Screening films with (11-20) faces for a given surface energy

The aim here is to find, among 12 films with (11-20) faces, one with a surface energy of 2.1 J/m² to within 0.1 J/m². Each candidate is calculated in turn using PBE in VASP.

The table below summarizes what earlier calculations give for the mean nearest-neighbour distance of each candidate.

```
candidate          crystal structure    film  mean nearest-neighbour distance (Å)
Pd2Ir2SiGe(11-20)               P3m1   4.1 Å                                 2.42
In3As2P(11-20)                  P3m1   4.3 Å                                 2.57
Al4SbAs2P(11-20)                P3m1  10.2 Å                                 2.45
AlNiCu2(11-20)                  P3m1   6.7 Å                                 2.44
Al4InSb5(11-20)                  R3m   6.7 Å                                 2.71
CaAl2Si2(11-20)                P-3m1   6.2 Å                                 2.59
Cd2TeSe(11-20)                  P3m1   9.1 Å                                 2.69
TaWN2(11-20)                   P-6m2   8.7 Å                                 2.13
MnSb(11-20)                NiAs type   4.1 Å                                 2.65
IrTe2(11-20)               CdI2 type   9.8 Å                                 2.60
NiAs(11-20)                NiAs type   9.1 Å                                 2.36
In2SbP(11-20)                    R3m   4.4 Å                                 2.60
```

Earlier work on films with (11-20) faces suggests a helpful rule for them: where the mean nearest-neighbour distance is larger, the surface energy is mostly lower. This guides the choice.

Starting with Pd2Ir2SiGe(11-20), the calculation gives 1.6 J/m².

The last result is too low, which points to a crystal with a smaller mean nearest-neighbour distance. For NiAs(11-20), with 2.36 Å, we get 0.9 J/m².

Against the rule of thumb, the result for NiAs(11-20) moved away from the target, so the mean nearest-neighbour distance is clearly not all that counts. The search continues. With the result below the target, we try TaWN2(11-20), whose mean nearest-neighbour distance of 2.13 Å is smaller. Its result is 2.0 J/m².

This is the crystal we were looking for, so the search stops here.